Which of the crystals of four elements comes closest to the target Young's modulus

The question for this part of the work was which of 13 crystals of four elements reaches a Young's modulus of 216.6 GPa, within 10.0 GPa. We answered it with PET-MAD-S 1.6 calculations in UPET, one candidate after another.

Earlier calculations have already given the mean nearest-neighbour distance for every candidate, and these values are collected in the following table.

| candidate | mean nearest-neighbour distance (Å) |
|---|---|
| V2SiAs2S2 (P-6m2) | 2.39 |
| Cd2SnPb2S5 (R3m) | 2.83 |
| LiCdAu2Pt4 (Pmmm) | 2.78 |
| TaWMoN3 (Amm2) | 2.18 |
| Li2AlCuAs2 (R3m) | 2.46 |
| PtSnTe2S2 (Cm) | 2.55 |
| RbMgInP2 (P-4m2) | 2.77 |
| Co2NiPbO4 (P2/m) | 1.94 |
| Zn3Cd2Te4Se (Imm2) | 2.66 |
| ScV2IN2 (P-6m2) | 2.15 |
| Nb2WCN2 (P3m1) | 2.20 |
| NbWSi2Ge2 (C2/m) | 2.66 |
| In6Sb3As2P (Pm) | 2.66 |

Since earlier work on crystals of four elements found that a larger mean nearest-neighbour distance usually accompanies a lower Young's modulus, the candidates were chosen with this in mind.

The search opened with RbMgInP2, which gave 30.1 GPa. The result was too low. We therefore chose a candidate with a smaller mean nearest-neighbour distance, V2SiAs2S2 with 2.39 Å, and obtained 101.3 GPa. This is too low, so we turned next to a crystal with a smaller mean nearest-neighbour distance, namely ScV2IN2, whose mean nearest-neighbour distance is 2.15 Å. It gave 180.6 GPa. The last two results, joined by a straight line, suggest a mean nearest-neighbour distance of about 2.04 Å. The nearest remaining candidate is Co2NiPbO4 (1.94 Å), for which we found 217.0 GPa. The search therefore stopped with this crystal as the one being looked for.